Adjusting the pressure to reach a wanted lattice parameter b in TiTaSi2 (Pm)

The task is to find the pressure that brings the lattice parameter b of TiTaSi2 (Pm) to 7.480 Å, within 0.003 Å. Each run is a calculation with r2SCAN in the unnamed plane-wave code. Only the settings 0, 2.5, 5 and 7.5 GPa are available for the calculations.

At 0 GPa, the calculation gives 7.501 Å. We have a value that is too high. It is known that pressure usually shortens the lattice parameters. That points the search toward 5 GPa. With 5 GPa we obtain 7.466 Å. The linear estimate is 3.0 GPa. Of the available settings, 2.5 GPa is nearest. It yields 7.482 Å. This is within the tolerance. The search ends here.